Calculations with PBE+D3(BJ) in VASP 6.6.1 are used to find at which biaxial strain in the (0001) plane the density of states near the Fermi level of TaWSe2S2 (P3m1) equals 0.457 states/eV per atom, within 0.005 states/eV per atom. Calculations are available only at -4.5, -3, -1.5 and 0 %.

At 0 %, the first calculation gives 0.429 states/eV per atom. At the first setting, which lies at the edge of the range, the value was too low. The search continues on the only side left, with -1.5 %, and the result is 0.434 states/eV per atom. Going further in the same direction, the next run is at -3 %, which gives 0.456 states/eV per atom. Since the value is now within the tolerance, no further runs are needed. The search took three runs in all.

The runs are listed here in the order in which they were made.

```
strain (%)  DOS within 0.2 eV of the Fermi level (states/eV per atom)
0                                                               0.429
-1.5                                                            0.434
-3                                                              0.456
```